In this example we had 13 crystals of three elements and wanted to find one with a longitudinal speed of sound of 5.369 km/s, within 0.100 km/s. We calculated the longitudinal speed of sound with HSE06 in the unnamed plane-wave code, one candidate at a time.

Earlier calculations had given us the mean nearest-neighbour distance for each candidate. The table below lists them.

| candidate | mean nearest-neighbour distance (Å) |
|---|---|
| TiMoN (Imma) | 2.03 |
| Ti2Co3Ir3 (R-3m) | 2.61 |
| TaW2Mo (Heusler) | 2.76 |
| Y3Zn2Ag (P4/mmm) | 3.11 |
| ZrHfAl4 (F-43m) | 2.79 |
| NbAl10W (P312) | 2.76 |
| Ti3Co4Pt (R-3m) | 2.39 |
| Ba3GaO (Pm-3m) | 2.95 |
| Zr2TeSe (Amm2) | 2.78 |
| TaMo3N4 (P-3m1) | 2.15 |
| Cd3PbS4 (Pm-3m) | 2.80 |
| PdPtSi2 (Pmn2_1) | 2.42 |
| Hf3TiO8 (Immm) | 2.01 |

We used a trend seen in earlier results for crystals of three elements: those with a larger mean nearest-neighbour distance mostly had a lower longitudinal speed of sound. This guided which candidate we picked.

The first candidate was Cd3PbS4, and its longitudinal speed of sound came out as 4.253 km/s. Since the value was too low, the next candidate needed a smaller mean nearest-neighbour distance. We took Ti2Co3Ir3 (2.61 Å), which gave 6.021 km/s. Since the value was too high, the next candidate needed a larger mean nearest-neighbour distance. We took Zr2TeSe (2.78 Å), which gave 5.279 km/s. Its result fell within the tolerance of the target, and we ended the search after three runs.